Which of the crystals of space group I4/mmm that contain palladium has the net spin moment per atom I want?

I look for a net spin moment per atom of 0.57 μB, within 0.03 μB, among 8 crystals of space group I4/mmm that contain palladium. The calculations are done with PBE in GPAW, one crystal at a time.

Earlier calculations give me the density of states near the Fermi level for each candidate, as follows.

```
candidate  DOS within 0.2 eV of the Fermi level (states/eV per atom)
MnNi2Pd                                                          1.4
Fe2PdPt                                                          0.7
MnPd3                                                            0.9
Ni3Pd                                                            1.7
CoNi2Pd                                                          1.3
Ni2PdPt                                                          1.5
Co2Pd                                                            0.9
Co2PdPt                                                          1.2
```

For crystals of space group I4/mmm that contain palladium, I know from earlier results that the net spin moment per atom mostly falls as the density of states near the Fermi level rises. Where I need a smaller net spin moment per atom, I pick a candidate whose density of states near the Fermi level is higher. To begin, I calculate MnNi2Pd and obtain a net spin moment per atom of 1.24 μB. The result is too high. The next candidate should have a higher density of states near the Fermi level, so I take Ni3Pd, with 1.7 states/eV per atom, and obtain 0.59 μB. This is close enough to the target of 0.57 μB, so I stop here with this crystal after two runs.